The question here is at which pressure the mean nearest-neighbour distance of AlGa3 (I4/mmm) reaches 2.759 Å, within 0.009 Å. We answer it with calculations using PET-OMat-S in UPET. Keep in mind that runs exist for 0, 4, 8 and 16 GPa only.

The first run, at 0 GPa, gives 2.940 Å. The value so far is too high. Since pressure usually brings the atoms closer together, the next run moves to 8 GPa, which gives 2.835 Å. A linear estimate from the last two runs puts the target near 13.8 GPa. We use the closest available setting, 16 GPa, and get 2.756 Å. This meets the target within the tolerance. In total the search took three runs.